## ScAl3 (Cu3Au type): finding the pressure that gives the wanted Fermi velocity

At what pressure does the Fermi velocity of ScAl3 (Cu3Au type) come to 8.588 ×10⁵ m/s within 0.050 ×10⁵ m/s? I determined this with PBEsol calculations in VASP. The available runs cover 0, 5, 10, 15 and 20 GPa and nothing in between.

My first calculation is at 0 GPa. It gives 7.531 ×10⁵ m/s. My first run used a setting at one end of the available range, and the value came out too low. That left only the settings on one side. I ran 5 GPa next, and it gave 8.003 ×10⁵ m/s. By a linear estimate from the last two runs, the target lies near 11.2 GPa. I run the closest available setting, 10 GPa, and get 8.291 ×10⁵ m/s. A straight line through the last two runs reaches the target at about 15.2 GPa. The nearest setting available is 15 GPa, which gives 8.467 ×10⁵ m/s. From a straight line through the last two runs I expect the target near 18.4 GPa, so I go to 20 GPa, the closest available. The result is 8.586 ×10⁵ m/s. That is close enough, so no further runs were needed.